An elastic constant C44 of 54.44 GPa, within 5.00 GPa, is to be found among 11 crystals of space group I4_1/amd. Calculations with MACE-MPA-0 in MACE 0.3.16 are carried out for one candidate at a time.

From earlier calculations, the volume per atom is known for each of the candidates. The table below gives these values.

| candidate | volume per atom (Å³) |
|---|---|
| VWSi4 | 13.163 |
| NaLaO2 | 16.592 |
| TiO2 | 11.809 |
| NaLuO2 | 13.004 |
| MoB2 | 8.684 |
| ZnAu2O4 | 14.729 |
| YBiO4 | 16.224 |
| CoPtSi4 | 14.571 |
| CaLi4N2 | 12.826 |
| ThSiO4 | 13.777 |
| CsReS4 | 34.478 |

The selection makes use of the observation, from earlier results for crystals of space group I4_1/amd, that a larger volume per atom is mostly accompanied by a lower elastic constant C44.

As the first candidate, NaLaO2 is taken. Its elastic constant C44 comes out as 42.58 GPa.

A crystal with a smaller volume per atom is needed because the last value is too low. The choice falls on ZnAu2O4 (volume per atom 14.729 Å³), which gives 13.43 GPa.

The calculation for ZnAu2O4 leads away from the target, contrary to the rule of thumb. Other factors besides the volume per atom must be involved, and the search is resumed. To raise the result, a crystal with a smaller volume per atom is required, and MoB2, with 8.684 Å³, is selected. It gives 150.03 GPa.

If the last two results are joined by a straight line, the target corresponds to a volume per atom of about 12.914 Å³. Among the remaining crystals, CaLi4N2, at 12.826 Å³, lies nearest. It yields 27.14 GPa.

A straight line through the last two results places the target at a volume per atom of about 11.906 Å³. Of the candidates left, TiO2 comes nearest, with 11.809 Å³, and it gives 53.43 GPa.

This crystal meets the target of 54.44 GPa within the tolerance and is thus the one that was sought. The search required five runs.